## YScGaN3 (P3m1): biaxial strain in the (0001) plane required for a target Debye temperature

At which biaxial strain in the (0001) plane does the Debye temperature of YScGaN3 (P3m1) come to 609.8 K, within 3.0 K? This is determined with PBEsol in Quantum ESPRESSO. Calculations are available only at -2.25, -1.5, -0.75 and 0 %.

At 0 %, the first run yields 547.8 K.

With the first run at an end of the range and its value too low, the remaining candidates all lie on one side. -1.5 % comes next and yields 590.6 K.

A straight line through the last two runs reaches the target at about -2.17 %. The nearest available setting, -2.25 %, gives 608.8 K.

This is within tolerance of the target, and the search ends.